The question is at which strain along [11-20] under uniaxial stress the uniaxial stress of LiNbO3 (R3c) reaches −3.5 GPa, within 0.3 GPa. We answer it with PET-MAD-S 1.6+D3(BJ) calculations in UPET. In this protocol, the allowed settings are fixed to -2, -1, +1 and +2 %. Intermediate settings cannot be run.

The starting point is +2 %, with a result of 3.3 GPa. Known from physics: more stretching needs more tensile stress. With the current value too high, the search moves to +1 % and obtains 1.6 GPa. Drawing a straight line through the last two results, we expect the target near −2.0 %. The closest setting we can use is −2 %. It gives −3.5 GPa. With this, the target of −3.5 GPa is met within the tolerance, and the search stops.

The following table summarises the runs in the sequence in which they were performed.

```
strain (%)  uniaxial stress (GPa)
2                             3.3
1                             1.6
−2                           −3.5
```